The following question is considered: at which share of Al replaced by B is a linear thermal expansion coefficient at 300 K of 2.03 ×10⁻⁶/K obtained for AlN (wurtzite), within 0.06 ×10⁻⁶/K? It is answered by calculations with PBEsol in VASP 6.6.1. The settings open to calculation are restricted to 0, 16.7, 66.7, 83.3 and 100 %.

A first calculation is made at 0 %, giving 2.98 ×10⁻⁶/K. A value that is too high was obtained in the first run, which used the end point of the range of settings. The remaining settings all lie on one side of it, and 66.7 % is taken next. It gives 2.20 ×10⁻⁶/K. A straight line through the last two runs reaches the target at about 81 %. The nearest available setting is 83.3 %, which gives 2.05 ×10⁻⁶/K. This value lies within the tolerance of the target, so the search is concluded after three runs.